This section locates the biaxial strain in the (0001) plane at which the calculated density of LuYAl2O6 (P-3m1) equals 6.07 g/cm³, within 0.01 g/cm³. All runs use MACE-MPA-0+D3(BJ) in MACE 0.3.16. Runs can be carried out only at -1.6, -0.8, 0, +0.8 and +1.6 %, with no intermediate settings.

We start at 0 % and obtain 5.97 g/cm³. The value obtained so far is too low. It is known that stretching a crystal usually lowers its density, so the search moves to -1.6 % and obtains 6.07 g/cm³. The result is close enough to the target of 6.07 g/cm³, so no further runs are needed.